# Selecting among crystals that contain phosphorus by minimum direct gap

We seek, among 13 crystals that contain phosphorus, a crystal whose minimum direct gap is 1.89 eV, to within 0.20 eV. Candidates are calculated one after another with mBEEF in VASP 6.6.1.

We know the mean atomic mass of all candidates beforehand. It is given in the table.

| candidate | structure | mean atomic mass (u) |
|---|---|---|
| InPF6 | R-3 | 32.47 |
| Al2GaP3 | I-4m2 | 36.10 |
| MgSiAsP | I2_12_12_1 | 39.57 |
| Ga4Sb3P | P-43m | 84.39 |
| Al2GaP2N | Imm2 | 33.27 |
| GaAlP2 | R3m | 39.66 |
| BP | zinc blende | 20.89 |
| Al2In4As5P | P3m1 | 76.57 |
| Li3PO4 | Pmn2_1 | 14.47 |
| CdSiAsP | I2_12_12_1 | 61.60 |
| Al2GaSbP2 | Imm2 | 51.23 |
| ZnAlPS | R3m | 38.85 |
| Cd2SiSnP4 | I-4 | 61.94 |

Among crystals that contain phosphorus, a higher mean atomic mass has in earlier results mostly gone together with a smaller minimum direct gap. The search draws on this tendency. The search starts with Al2In4As5P. The result is 0.78 eV. The next candidate, Cd2SiSnP4, has a lower mean atomic mass of 61.94 u, since the last result was too low. It gives 1.68 eV. A linear estimate gives a mean atomic mass of about 58.53 u for the target. Of the candidates left, CdSiAsP lies closest, at 61.60 u. It gives 1.75 eV. This meets the target of 1.89 eV within the tolerance. The crystal sought has been found after three runs.